Target: a mean nearest-neighbour distance of 2.4475 Å within 0.0200 Å, among 8 crystals that contain vanadium. Each candidate is calculated in turn with LDA in the unnamed plane-wave code.

Mean atomic mass, already known, for each candidate:

```
candidate,structure,mean atomic mass (u)
ZrVSiN,R3m,46.1
TiVPb2S6,Pmm2,70.6
VN,rock salt,32.5
TiVPb2Se6,Pmm2,98.7
TiVO4,Cmmm,27.1
TiVPb2O6,Pmm2,60.9
ZrVS4,P-6m2,45.1
V3Co2NiSi3,P3m1,46.0
```

Earlier results for crystals that contain vanadium show that a higher mean atomic mass mostly goes with a larger mean nearest-neighbour distance. This guides the choice of candidates. The first candidate, ZrVSiN, gives 2.1955 Å. Below the target, so a higher mean atomic mass is tried next. TiVPb2S6, at 70.6 u, gives 2.3414 Å. Since the target is undershot, the next candidate is TiVPb2Se6, whose mean atomic mass is higher at 98.7 u, and it returns 2.4614 Å. This crystal is the one looked for, and the search ends here.